Which pressure brings the mean nearest-neighbour distance of TiCrN2 (R-3m) to 2.0500 Å? We accept anything within 0.0008 Å. To find out, we run MACE-MPA-0 in MACE. There are runs at 0, 1.5, 3, 4.5 and 6 GPa. Those are the only settings we can use.

At 0 GPa, the first run gives 2.0647 Å. Right now we are too high. From physics, pressure usually brings the atoms closer together. So the next run should use 1.5 GPa. That run gives 2.0602 Å. The last two runs define a straight line. That line reaches the target around 4.9 GPa. So we go to 4.5 GPa, which gives 2.0515 Å. The trend is right. We just need more of it, so we run at 6 GPa. That gives 2.0476 Å. Look at 4.5 GPa and 6 GPa, which sit next to each other. The target 2.0500 Å falls between their results. But neither one is close enough. Of the two, 4.5 GPa comes closest, at 2.0515 Å. Drawing a line between them, we would hit the target near 5.1 GPa.